For 13 crystals that contain sulfur, r2SCAN calculations in VASP 6.6.1 determine the effective hole mass one crystal at a time until one matches 0.8 mₑ within 0.1 mₑ. The table below shows the band gap of each candidate, as found in earlier calculations.

<table>
<tr><th>candidate</th><th>structure</th><th>band gap (eV)</th></tr>
<tr><td>Ca2SO</td><td>P4/mmm</td><td>2.75</td></tr>
<tr><td>Ga4Te2Se3S</td><td>Cm</td><td>2.06</td></tr>
<tr><td>LaCrS3</td><td>R-3c</td><td>0.72</td></tr>
<tr><td>CsAlS2</td><td>C2/c</td><td>4.10</td></tr>
<tr><td>Mg3Te2S</td><td>C2/m</td><td>0.90</td></tr>
<tr><td>BiPS4</td><td>Cmcm</td><td>1.52</td></tr>
<tr><td>Mg2SeS</td><td>P4/mmm</td><td>2.82</td></tr>
<tr><td>GaCuSeS</td><td>Pmm2</td><td>0.53</td></tr>
<tr><td>Cd3TeSeS</td><td>Imm2</td><td>0.95</td></tr>
<tr><td>Ca3SeS2</td><td>P-6m2</td><td>2.32</td></tr>
<tr><td>ScAgS2</td><td>P3m1</td><td>1.83</td></tr>
<tr><td>MgCdS2</td><td>R3m</td><td>2.42</td></tr>
<tr><td>Pb5TeSe2S2</td><td>I-4m2</td><td>0.46</td></tr>
</table>

Among crystals that contain sulfur, a larger band gap mostly goes with a larger effective hole mass, according to earlier results. The search uses this to pick candidates. We start with Pb5TeSe2S2, whose effective hole mass comes out as 0.3 mₑ. To raise the value, the next candidate is ScAgS2, with a larger band gap of 1.83 eV. It gives 0.5 mₑ. A linear estimate through the last two results gives a band gap of about 3.89 eV for the target. CsAlS2, at 4.10 eV, comes closest among those left and yields 1.9 mₑ. From a straight line through the last two points, the target lies at a band gap near 2.32 eV. The nearest remaining crystal, Ca3SeS2 at 2.32 eV, returns 0.7 mₑ. This crystal meets the target, and the search ends.